## Searching crystals of space group C222 for a given band gap

Using revTPSS calculations in VASP 6.6.1, one crystal at a time, we look among 9 crystals of space group C222 for a band gap of 0.892 eV, within 0.100 eV. The crystal structures used here had been relaxed beforehand with another method, PBEsol.

Before any calculation, the mean atomic mass of all candidates is known. It is listed below.

```
candidate     mean atomic mass (u)
TaNb3O8                       49.0
HfTi2SiO8                     35.9
HfTi2GeO8                     39.6
W2MoSi6                       70.2
Y3AlGaIn3N8                   51.2
Si2GeO6                       25.0
Y3AlIn4N8                     54.1
Y3AlGa2In2N8                  48.4
Y3AlGa4N8                     42.8
```

For crystals of space group C222, earlier results indicate that mean atomic mass and band gap mostly run against each other. A higher mean atomic mass tends to mean a smaller value of band gap, and we let this steer the search. The search opens with HfTi2SiO8, whose band gap is 2.330 eV. The value lies above the target, so the next candidate should have a higher mean atomic mass. We take Y3AlGa2In2N8, with 48.4 u, and obtain 0.881 eV. We have therefore found the crystal we were looking for, after two runs in total.